The task was to find the strain along [11-20] under uniaxial stress at which the transverse strain of AlCuAg2 (P3m1) reached 0.471 %, within 0.060 %. This was answered with calculations using EAM in LAMMPS. Runs were limited to -1.6, -0.8, +0.8 and +1.6 %, and the answer was sought among these settings only.

The search began with a run at -0.8 % and a result of 0.293 %. The result was too low, and it is known that a crystal that is stretched in one direction usually shrinks across it. The search therefore moved to -1.6 %, which gave 0.590 %. The target of 0.471 % lay between the results for -1.6 % and -0.8 %, but neither came within the tolerance. The closest was -1.6 %, with 0.590 %. A straight line between the two results reached the target at about -1.28 %.